The aim is to identify, among 10 crystals that contain cadmium, one with a band gap of 0.362 eV within 0.070 eV, and to this end the candidates are calculated one at a time with HLE17 in VASP 6.6.1. Structural relaxation had been performed earlier with HSE06, and the resulting crystal structures were used as they were. The mean atomic mass of each candidate is already known and is listed in the table below.

```
candidate       structure  mean atomic mass (u)
Sr2MgCd3Bi2Sb2         Cm                 119.8
CdCu2GeS4           I-42m                  55.0
Zn3Cd2Se4S            R3m                  76.9
CdCu2SiS4          Pmn2_1                  49.5
AlCdSbSe              R3m                  85.0
CdGeP2              I-42d                  61.7
Mg2ZnCdTe4             Cm                  92.1
CdCu2SnS4             I-4                  60.8
InCdSbSe              R3m                 107.0
GaCdSbSe              R3m                  95.7
```

The choice of candidates is guided by earlier results for crystals that contain cadmium, in which the band gap is mostly smaller where the mean atomic mass is higher. Starting with CdCu2SnS4, the calculation gives a band gap of 0.822 eV. Because the value exceeds the target, Zn3Cd2Se4S is tried next, since its mean atomic mass of 76.9 u is higher. It returns 1.720 eV. The result for Zn3Cd2Se4S moved away from the target, contrary to the rule of thumb, which shows that the mean atomic mass is not all that counts. The search nevertheless continues. Because the value exceeds the target, Sr2MgCd3Bi2Sb2 is tried next, since its mean atomic mass of 119.8 u is higher. It returns 0.318 eV. With this result, the crystal in question is identified as the one that was sought, after three runs in total.